The question here is which strain along [0001] under uniaxial stress gives GeSn (P3m1) a mean nearest-neighbour distance of 2.610 Å, within 0.001 Å. I calculated it with PBEsol in SIESTA. Runs are possible at -3.6, -2.4, -1.2 and 0 % and at no other settings.

Starting at 0 %, I get 2.630 Å. The result so far is too high. Since stretching a crystal usually moves its atoms apart, I moved to -2.4 %, which gives 2.610 Å. That is within the tolerance, so the search ends here.